### Which share of Ge replaced by C gives Ge (P6_3/mmc) the lattice parameter c I want

To find the share of Ge replaced by C at which the lattice parameter c of Ge (P6_3/mmc) comes to 4.499 Å, give or take 0.100 Å, I did a series of TPSS runs in VASP 6.6.1. Runs are possible at 0, 25, 62.5, 87.5 and 100 % and at no other settings.

At 0 % the result is 6.677 Å. Since the starting setting was already an extreme one and the result was too high, I could only move in one direction. The next run, with 62.5 %, gives 5.104 Å. The linear estimate from the last two points is about 87 %. I ran the closest available setting, 87.5 %, and got 4.550 Å. This lies within the tolerance, which ends the search after three runs.